SrCaNi8Sn4 (I422): search over biaxial strain in the (110) plane for a target volume per atom

I want to find the biaxial strain in the (110) plane at which the volume per atom of SrCaNi8Sn4 (I422) reaches 16.512 Å³, within 0.010 Å³, using PBEsol calculations in SIESTA 5.4.2. My runs have to be done at one of 0, +0.8, +1.6 and +2.4 %.

I started at 0 % and got 16.430 Å³. The current value is too low, and stretching a crystal usually gives it more volume. That points me to +1.6 %, which came out at 16.604 Å³. The last two runs, joined by a straight line, point to about +0.75 %. The closest I can take is +0.8 %, which gives 16.511 Å³. Good enough: the result is within tolerance, and I made three runs in total.